Among 11 crystals that contain tungsten, one with a density of states near the Fermi level of 0.757 states/eV per atom within 0.020 states/eV per atom is sought. Each candidate is calculated separately using PBE in FLEUR. Before the calculations, the structures were relaxed using PBEsol. The following table gives the known mean atomic mass of every candidate.

```
candidate    structure  mean atomic mass (u)
WMo2Si2Ge4        C2/m                 80.27
Al5PtW2         P4/mmm                 87.21
HfTa3WC5          Imm2                 96.52
HfW2N3           P-3m1                 98.03
Zn3W        Cu3Au type                 95.00
TiIr2W          P4/mmm                154.04
Ti2W5             Fmmm                144.99
TaRuWMo          F-43m                140.45
TaW2B6          P6/mmm                 68.17
HfWC2            P-3m1                 96.59
TaWMoP3            P-6                 92.28
```

For crystals that contain tungsten, earlier results indicate that the density of states near the Fermi level is mostly higher when the mean atomic mass is higher. This rule guided the next choice.

For the first candidate, WMo2Si2Ge4, the result is 0.166 states/eV per atom.

The value is below the target, and TiIr2W, with a higher mean atomic mass of 154.04 u, is tried next. It gives 0.843 states/eV per atom.

A straight line through the last two results puts the target at a mean atomic mass of about 144.67 u. Of the crystals left, Ti2W5 comes nearest, at 144.99 u, and gives 0.836 states/eV per atom.

The value exceeds the target. Next is TaRuWMo, whose mean atomic mass is lower, at 140.45 u. The result is 0.758 states/eV per atom.

This is the crystal being searched for, and the search ends after four runs.